The task is to find the share of Si replaced by Ge at which ZrHfCo4Si4 (Cmmm) has a lattice parameter c of 5.273 Å, within 0.006 Å. The runs use WC in SIESTA. Runs can be done only at 0, 25, 50, 75 and 100 %.

At 0 %, the first run gives 5.246 Å. Result of the first run: too low, at an extreme setting. That leaves the settings on one side only. Next: 50 %, which gives 5.304 Å. The straight line through the last two points meets the target near 23 %. Next, then, is 25 %, with 5.276 Å. That result is close enough to the target of 5.273 Å, and the search stops after three runs.

Below is a summary of all runs, kept in the order in which they were performed.

| share replaced (%) | c (Å) |
|---|---|
| 0 | 5.246 |
| 50 | 5.304 |
| 25 | 5.276 |